Setting the minimum direct gap of GeSnO4 (single layer) through the choice of strain along a shortest lattice vector under uniaxial stress

For GeSnO4 (single layer), the strain along a shortest lattice vector under uniaxial stress giving a minimum direct gap of 3.793 eV within 0.010 eV is located with rSCAN calculations in VASP 6.6.1. Prior to these calculations, the structures were relaxed with PBEsol. Computations were restricted to -1.6, -0.8, 0, +0.8 and +1.6 %.

A first run at 0 % gives 3.736 eV. Too low, but with one run the direction is unknown. A second run at +0.8 % gives 3.683 eV. A straight line through the last two runs reaches the target at about −0.86 %. The nearest available setting, −0.8 %, gives 3.788 eV. This is within tolerance of the target, and the search ends.

The table below gives every run in chronological order.

```
strain (%)  minimum direct gap (eV)
0                             3.736
0.8                           3.683
−0.8                          3.788
```